Among 11 crystals of space group P-4m2 that contain molybdenum, I look for an elastic constant C11 of 546 GPa within 4 GPa. Each candidate is calculated in turn with PBEsol in the unnamed code. The formation energy of each candidate is known from earlier calculations and is listed in the table below.

```
candidate  formation energy (eV/atom)
Al2RuMo5                        −0.22
TaPt2Mo5                        −0.19
TiIr2Mo5                        −0.24
NbPt2Mo5                        −0.18
NbIr2Mo5                        −0.16
Al2WMo5                         −0.22
TaIr2Mo5                        −0.17
Pt2WMo5                         −0.12
Al2W5Mo                         −0.10
TiPt2Mo5                        −0.25
VAl2Mo5                         −0.25
```

Since earlier results for crystals of space group P-4m2 that contain molybdenum mostly pair a higher formation energy with a higher elastic constant C11, I use the formation energy to pick which candidate to try.

1. For the first candidate, NbIr2Mo5, the calculation gives 532 GPa.
2. The value lies below the target, so I select Pt2WMo5, with a higher formation energy of −0.12 eV/atom. I find 545 GPa.

This crystal is the one sought, as its value is close enough to 546 GPa to meet the tolerance.